Out of 12 crystals that contain niobium, I want one whose effective electron mass comes to 1.47 mₑ within 0.09 mₑ. The calculations use r2SCAN in VASP, and I do them for one candidate at a time. The table below lists the band gap of each candidate from earlier calculations.

| candidate | structure | band gap (eV) |
|---|---|---|
| NaLiTaNbSe6 | Cm | 1.1 |
| Ca2YNbO6 | Cc | 3.8 |
| NbVO5 | P2/m | 1.4 |
| Ba3SrTaNbO9 | P3m1 | 3.6 |
| NbAlO4 | Cmc2_1 | 3.5 |
| NbPb2BiO6 | Pmm2 | 1.7 |
| Nb2VSbO10 | Pm | 0.8 |
| La2TaNbO8 | C2 | 4.2 |
| K6NbSbSe8 | R3 | 1.9 |
| CsNb2BiO7 | P4/mmm | 2.0 |
| NbAlO4 | P2/c | 3.7 |
| Ba3MgNb2O9 | P-3m1 | 3.3 |

Among crystals that contain niobium, a larger band gap has mostly gone with a larger effective electron mass in earlier results, so I chose the next candidate on that basis.

First run: Ba3SrTaNbO9, giving 0.94 mₑ. That is too low, so the next candidate should have a larger band gap. I chose La2TaNbO8, whose band gap is 4.2 eV. It gives 2.83 mₑ. A straight line through the last two points gives a target band gap of roughly 3.8 eV. Among those left, Ca2YNbO6 is closest at 3.8 eV, and its result is 3.08 mₑ. Contrary to the rule, Ca2YNbO6 ends up further from the target. Band gap does not decide everything, and the search goes on. Since the result is above the target, I picked a crystal with a smaller band gap: NbAlO4 (P2/c), at 3.7 eV. It gives 1.45 mₑ. This is the crystal I was looking for, so the search ends here.